Using r2SCAN+D3(BJ) in the unnamed plane-wave code, we calculate the minimum direct gap of 9 crystals that contain titanium one by one until a value of 2.7 eV, within 0.1 eV, is found. Structural relaxation had been carried out with r2SCAN before the present calculations. Below, each candidate is listed with its known mean atomic mass.

```
candidate,mean atomic mass (u)
ZrHfTi2O8 (C2/m),41
La3Ti2N3O4 (I-4m2),52
HfTi2GeO8 (Pmm2),40
TiO2 (C2/m),27
ZrTiO4 (C2/m),34
TiO2 (Pnma),27
KScTi2O6 (Amm2),28
TiGeO4 (Pmn2_1),31
ZrHfTi2O8 (Pmm2),41
```

The choice of candidates follows a trend from earlier results for crystals that contain titanium: a higher mean atomic mass mostly comes with a smaller minimum direct gap.

The first candidate is ZrTiO4, with a calculated minimum direct gap of 3.9 eV.

This is above the target, so a crystal with a higher mean atomic mass is next: La3Ti2N3O4, with 52 u. It gives 1.4 eV.

Being below the target, the result calls for a lower mean atomic mass. The next candidate, HfTi2GeO8 at 40 u, gives 3.1 eV.

To lower the result, we select ZrHfTi2O8 (C2/m), with a higher mean atomic mass of 41 u. Its value is 2.8 eV.

This crystal meets the target, and no further candidates are examined.